Sc2O3 (R-3c): the strain along [1-100] under uniaxial stress that gives a maximum zone-centre phonon frequency without LO shift of 638.2 cm⁻¹ within 0.6 cm⁻¹ is sought. Each run uses PBEsol in the unnamed code. Only -3, -2, -1 and 0 % are open for calculation.

Starting at −3 %: 650.2 cm⁻¹. Starting at an end of the range gave a value that was too high. That leaves settings on one side only. The next run uses −1 % and gives 642.0 cm⁻¹.

A straight line through the last two runs reaches the target near −0.1 %. Nearest available setting 0 % gives 638.4 cm⁻¹. That meets the target of 638.2 cm⁻¹ within tolerance. Search closed after three runs.